## Matching a wanted ionisation energy within films that contain cadmium

The aim is to find, among 13 films that contain cadmium, a crystal with an ionisation energy of 5.8 eV, accepted within 0.1 eV. Each candidate is calculated separately with PBEsol, using GPAW. The calculations start from structures that were relaxed earlier with r2SCAN. Before the search begins, the band gap of each candidate is taken from earlier calculations and listed in the table that follows.

```
candidate         crystal structure    film  band gap (eV)
MgCd2Te2Se(010)                  Cm  11.2 Å            1.6
KCdSb(100)                   P4/nmm   4.8 Å            0.5
Cd2TeSe(100)                 P4/nmm   8.3 Å            1.0
MgCd5SeS5(10-10)               P31m  18.6 Å            1.6
Cd3TeSeS(100)                  Imm2   4.4 Å            1.8
ZnBeCdSe3(11-20)               P3m1   5.9 Å            2.1
CdSeO4(100)                  Pmn2_1  13.1 Å            2.0
Cd3Se2S(100)                   Imm2   8.6 Å            1.5
Cd2Sn3O8(110)                  C2/m  10.9 Å            1.1
MgCdHgTe3(010)                 Imm2   9.2 Å            1.3
Cd3TeSe2(10-10)              P6_3mc   7.6 Å            1.1
HgCdTe2(11-20)                  R3m   9.4 Å            1.0
BeCd4Te3Se2(010)                 Cm   6.5 Å            1.7
```

Among films that contain cadmium, a larger band gap has mostly gone with a higher ionisation energy in earlier results. This trend guides the choice of candidates. Starting with MgCd5SeS5(10-10), the calculated ionisation energy is 6.1 eV. Since the value is too high, a candidate with a smaller band gap is chosen next. This is Cd3Se2S(100), whose band gap is 1.5 eV, and its result is 5.9 eV. This crystal is the one that was looked for, so the search ends here.